At which pressure does the transverse speed of sound of TiAl3 (I4/mmm) come to 4.985 km/s, within 0.010 km/s? This is determined from PET-OMAD-S calculations carried out in UPET 0.3.1. Within the present scheme, calculations are possible exclusively at 0, 1.5, 3 and 6 GPa.

At 6 GPa, the first calculation yields 5.141 km/s. The search began at an extreme of the available settings. The value obtained there was too high, which leaves only settings on one side. Of these, 3 GPa is taken next and gives 5.049 km/s. The straight line through the two most recent results meets the target at roughly 0.9 GPa. At 1.5 GPa, the nearest setting that can be used, the calculation gives 4.987 km/s. The result is within the tolerance, so the search is complete after three runs.